Out of 13 crystals of space group Fm-3m, which one has a degree of spin polarisation near the Fermi level of 44 %, to within 4 %? I calculated the candidates one by one with PBE in GPAW 26.7.0. From earlier calculations, the mean nearest-neighbour distance of each candidate is already known:

```
candidate	mean nearest-neighbour distance (Å)
Ba2TaRuO6	2.19
Fe3Sn	2.61
Ba2FeMoO6	2.16
AlRu3	2.63
FeCu3	2.51
CoCu3	2.49
CoPb2TeO6	2.14
Ti3Ta	2.83
Sr2RuSnO6	2.17
FeCu2H6	1.71
TaFe3	2.56
Ti3Mo	2.78
Sr2CoWS6	2.53
```

For crystals of space group Fm-3m, earlier results show that those with a larger mean nearest-neighbour distance mostly have a lower degree of spin polarisation near the Fermi level. That helps decide which candidate to try next.

The first candidate, AlRu3, gives 9 %. This is too low. Going to a smaller mean nearest-neighbour distance leads to Ba2TaRuO6, at 2.19 Å, which gives 88 %. Drawing a straight line through the last two points, the target corresponds to a mean nearest-neighbour distance near 2.44 Å. The nearest remaining crystal is CoCu3 (2.49 Å), which gives 76 %. Too high, so the next choice is Fe3Sn, whose mean nearest-neighbour distance is larger at 2.61 Å. The result is 44 %. This crystal matches the target within tolerance, which ends the search.